The aim is to determine the biaxial strain in the (0001) plane for which Al2In2SbN3 (P3m1) attains a mean nearest-neighbour distance of 2.058 Å, within a tolerance of 0.001 Å. The calculations are carried out in VASP with r2SCAN+D3(BJ). Calculations are available only at the following settings: -3, -2, -1 and 0 %.

The search begins at 0 %, where the result is 2.073 Å.

So far the result is too high. It is known that stretching a crystal usually moves its atoms apart. The search therefore moves to -2 %, which yields 2.058 Å.

The deviation from the target is within the tolerance, and the search stops here.